Using PBEsol in VASP 6.6.1, I searched for the pressure at which BaMnSbF (P4/nmm) has a lattice parameter a of 4.312 Å, with a tolerance of 0.007 Å. It should be said that runs could only be carried out at 0, 1.5, 3 and 4.5 GPa, and no intermediate settings were considered.

I started at 0 GPa, which gives 4.383 Å. It is known that pressure usually shortens the lattice parameters. As the result up to this point was too high, this pointed towards 3 GPa, which gave 4.310 Å. The result is within the tolerance of the target, so the search finished after two runs. Interpolation between the runs places exactly 4.312 Å at about 2.92 GPa.